## Looking through crystals of two elements for a set value of band gap

The question is which of 9 crystals of two elements has a band gap of 2.0 eV, to within 0.1 eV. The band gap is calculated for one candidate at a time with PBEsol+D3(BJ) in PySCF. These runs used structures relaxed previously with PBEsol. Each candidate's mean atomic mass is already on hand and is given in the table below.

\begin{tabular}{lr}
\hline
candidate & mean atomic mass (u) \\
\hline
ZnSe (wurtzite) & 72 \\
Nd2O3 (P-3m1) & 67 \\
ZnO (wurtzite) & 41 \\
Rb2S (antifluorite) & 68 \\
ZnS (wurtzite) & 49 \\
InP (wurtzite) & 73 \\
ZnTe (wurtzite) & 96 \\
SiO2 (P4\_32\_12) & 20 \\
LiH (rock salt) & 4 \\
\hline
\end{tabular}

As a guide: in earlier results for crystals of two elements, a higher mean atomic mass usually came with a smaller band gap.

1. Starting with Nd2O3: 2.2 eV.
2. That is too high, so a crystal with a higher mean atomic mass is next: ZnSe, whose mean atomic mass is 72 u. It gives 1.2 eV.
3. Too low. Moving to a lower mean atomic mass, we try Rb2S (68 u), which gives 2.0 eV.

This crystal is the one sought, and the search ends.